Finding the biaxial strain in the (001) plane for a target minimum optical phonon frequency in GeSnO4 (Cmmm)

For GeSnO4 (Cmmm), the biaxial strain in the (001) plane is varied until the minimum optical phonon frequency reaches 133.0 cm⁻¹, within 0.8 cm⁻¹. Each value comes from PBEsol in VASP. Runs are only possible at the settings 0, +1, +2 and +3 %.

At 0 %, the calculation gives 116.2 cm⁻¹.

+1 % is tried next and gives 122.4 cm⁻¹. It was the only direction left, because the first run used an extreme setting and its value was too low.

A straight line through the two latest runs hits the target near +2.7 %, so the next run is at +3 %. It gives 132.5 cm⁻¹.

This is within the tolerance, so the search ends.